## The search for a specified net spin moment per atom among films that contain molybdenum

Among 10 films that contain molybdenum, we seek one with a net spin moment per atom of 1.45 μB (within 0.06 μB). Candidates are calculated singly, with PBEsol in VASP, until one meets this. The following table shows the density of states near the Fermi level of the candidates, as found in earlier calculations.

| candidate | crystal structure | film | DOS within 0.2 eV of the Fermi level (states/eV per atom) |
|---|---|---|---|
| Fe2CoMo(110) | – | 8 Å, Mo at the surface | 1.27 |
| K2MoCl6(111) | Fm-3m | 11.2 Å | 0.61 |
| MoO2(001) | P4_2/mnm | 7.9 Å | 0.54 |
| Fe7Mo2(001) | – | 13 Å, Mo at the surface | 1.02 |
| FeMo2(11-20) | CdI2 type | 10.9 Å | 0.85 |
| BaMoS3(10-10) | P6_3/mmc | 5.8 Å | 0.50 |
| Fe2Co3Mo(010) | – | 12 Å, Mo at the surface | 1.25 |
| VFeMoB4(001) | – | 12 Å, V at the surface | 0.67 |
| Mn2CrMoAs4(010) | – | 12 Å, Mo at the surface | 0.78 |
| FeCoMoB4(001) | – | 12 Å, Co at the surface | 0.57 |

Earlier results for films that contain molybdenum show that those with a higher density of states near the Fermi level mostly have a larger net spin moment per atom. This guides the choice of the next candidate. We start with K2MoCl6(111). Its net spin moment per atom is 0.22 μB. The result is below the target. We therefore move to a higher density of states near the Fermi level and take Fe2Co3Mo(010) (1.25 states/eV per atom), which gives 1.45 μB. This crystal is therefore the one we were looking for, and no further candidates need checking.